The task is to find which of 15 crystals of two elements has a mean nearest-neighbour distance of 2.67 Å, to within 0.02 Å. Calculations with SOGGA11 in VASP 6.6.1 give the mean nearest-neighbour distance of one candidate at a time. For every candidate, the mean atomic mass is available beforehand and appears in the table below.

| candidate | structure | mean atomic mass (u) |
|---|---|---|
| GeSn | zinc blende | 96 |
| GeS2 | rutile | 46 |
| Co3Pt2 | P-3m1 | 113 |
| Pd2B | I4/mcm | 75 |
| HfN | NiAs type | 96 |
| Hf3N4 | C2/m | 84 |
| Hf3As4 | C2/m | 119 |
| SiGe | zinc blende | 50 |
| Hf3P4 | C2/m | 94 |
| BP | wurtzite | 21 |
| Ga2Mo3 | P4/mbm | 85 |
| TaP | rock salt | 106 |
| TaMo7 | P4/mmm | 107 |
| VMo7 | P4/mmm | 90 |
| Si2Sn | I4_1/amd | 58 |

The search draws on a trend among crystals of two elements: in earlier results, those with a higher mean atomic mass mostly show a larger mean nearest-neighbour distance. The search starts with HfN, whose mean nearest-neighbour distance comes out at 2.26 Å. Since the value is too low, the search moves to Hf3As4, whose mean atomic mass is higher at 119 u. Its result is 2.68 Å. With this result, the search has found the crystal it looks for.